This example searches among 13 crystals that contain nitrogen. The goal is a maximum zone-centre phonon frequency without LO shift of 634.5 cm⁻¹, within 30.0 cm⁻¹. Each run calculates one candidate with LDA in the unnamed plane-wave code. Each candidate's mean nearest-neighbour distance is known from earlier calculations and is shown in the table.

```
candidate,structure,mean nearest-neighbour distance (Å)
Ti3InN4,Pm-3m,2.1501
InBN2,P-3m1,1.5890
Ta2WN3,R32,2.1877
ZrWSiN,R3m,2.2545
ZrVSiN,R3m,2.1955
Sc3AlN4,Cmmm,2.1469
TiMoN2,P4/mmm,2.1086
YAl2N3,P-3m1,2.1203
MgBe2N2,P-3m1,1.8311
Nb2MoN3,Cmcm,2.1584
Y2ScGaN4,R-3m,2.2561
WN,WC type,2.1695
InBN2,P3m1,1.7282
```

To choose, we look at earlier results for crystals that contain nitrogen. There, a lower maximum zone-centre phonon frequency without LO shift mostly goes with a larger mean nearest-neighbour distance.

Start with Sc3AlN4. Its maximum zone-centre phonon frequency without LO shift is 708.9 cm⁻¹.

The value exceeds the target. Next is ZrVSiN, with a larger mean nearest-neighbour distance, namely 2.1955 Å. The calculation gives 591.2 cm⁻¹.

A straight line through the last two results puts the target at a mean nearest-neighbour distance of about 2.1776 Å. Of the crystals left, WN comes nearest, with 2.1695 Å. It gives 495.1 cm⁻¹.

For WN the value moved the wrong way. The rule of thumb fails here. The mean nearest-neighbour distance alone does not decide the result. We continue. We are too low. A crystal with a smaller mean nearest-neighbour distance should help. Ti3InN4 has 2.1501 Å and gives 646.0 cm⁻¹.

This crystal meets the target of 634.5 cm⁻¹. We stop after four runs.